**Which of the crystals with the cubic perovskite structure that contain oxygen has the density of states near the Fermi level we want**

Here is how I searched the 9 crystals with the cubic perovskite structure that contain oxygen for one with a density of states near the Fermi level of 0.49 states/eV per atom, to within 0.01 states/eV per atom. Each density of states near the Fermi level was calculated separately with WC in FLEUR. I should add that the structures used here had already been relaxed with r2SCAN.

The mean atomic mass, which did not need calculating, is given for each candidate in the table below.

\begin{tabular}{lr}
\hline
candidate & mean atomic mass (u) \\
\hline
LaAgO3 & 59 \\
SrVO3 & 37 \\
LaFeO3 & 49 \\
LaCuO3 & 50 \\
LaAuO3 & 77 \\
SrRuO3 & 47 \\
LaNiO3 & 49 \\
LaCoO3 & 49 \\
SrTaO3 & 63 \\
\hline
\end{tabular}

For crystals with the cubic perovskite structure that contain oxygen, earlier results show the mean atomic mass and density of states near the Fermi level mostly move in opposite directions: where the mean atomic mass is higher, the density of states near the Fermi level is mostly lower. That guided the choice.

The first candidate was LaAgO3, with a density of states near the Fermi level of 0.18 states/eV per atom. The value fell short, so I went on to SrRuO3, whose mean atomic mass of 47 u is lower. It came out at 0.54 states/eV per atom. Being too high, the result pointed to a crystal with a higher mean atomic mass. That was LaCuO3, at 50 u, with a result of 0.23 states/eV per atom. Since the result was below the target, I moved to LaFeO3, with a lower mean atomic mass of 49 u, and got 0.49 states/eV per atom. That makes this crystal the one being looked for, and the search stops here.